Aim: find the strain along [0001] under uniaxial stress at which MgZnO2 (P3m1) has a volume per atom of 12.07 Å³ (tolerance 0.01 Å³). Method: PET-OMAD-S, run in UPET. Possible settings for the runs: 0, +1.5, +3 and +4.5 % only.

The first calculation, at 0 %, comes out at 11.86 Å³. As the value is too low and stretching a crystal usually gives it more volume, the search moves to +3 %. This gives 12.00 Å³. A straight line through the last two runs reaches the target at about +4.5 %. Nearest available setting is +4.5 %, which gives 12.07 Å³. Inside the tolerance, so search finished. Total: three runs.